## Search among crystals that contain zinc for a given band gap

Goal: which of 8 crystals that contain zinc has a band gap of 4.56 eV, within 0.10 eV? Band gap calculated one candidate at a time, with DD-r2SCANH in VASP 6.6.1. Structures were relaxed beforehand with a different method, PBEsol.

Known mean atomic mass for each candidate:

| candidate | structure | mean atomic mass (u) |
|---|---|---|
| ZnCd3Se4 | P-43m | 89.81 |
| MgZnS2 | P-4m2 | 38.45 |
| ZnCd3S4 | P-43m | 66.36 |
| ZnSe | zinc blende | 72.18 |
| ZnCdSe2 | R3m | 83.93 |
| ZnCd3Te4 | P-43m | 114.13 |
| MgZnGeO4 | Imma | 32.33 |
| Zn2GeO4 | spinel | 38.20 |

We pick using a trend seen before in crystals that contain zinc. Those with a higher mean atomic mass mostly have a smaller band gap. The trend is not assumed beyond crystals that contain zinc. Began with ZnCd3Te4, which gives 1.88 eV. Under target, so lower mean atomic mass next. Candidate MgZnS2, mean atomic mass 38.45 u. Result: 4.56 eV. So this crystal meets the target of 4.56 eV. Search finished after two runs.